Dependence of the density of SrY2CoO5 (Immm) on biaxial strain in the (001) plane

For SrY2CoO5 (Immm), the biaxial strain in the (001) plane yielding a density of 5.73 g/cm³ to within 0.02 g/cm³ is sought. PBEsol calculations with the unnamed plane-wave code are used for this purpose. No settings other than -2.4, -1.2, 0, +1.2 and +2.4 % were available for the calculations.

The first run, at 0 %, gives 5.83 g/cm³.

Because stretching a crystal usually lowers its density and the current value was too high, +2.4 % was chosen for the next run, giving 5.64 g/cm³.

A linear estimate from the last two runs places the target near +1.3 %, so the closest available setting, +1.2 %, is used next and yields 5.74 g/cm³.

The tolerance is therefore satisfied, and the search was completed after three runs.

A complete list of the runs, in order of execution, is provided in the following table.

| strain (%) | density (g/cm³) |
|---|---|
| 0 | 5.83 |
| 2.4 | 5.64 |
| 1.2 | 5.74 |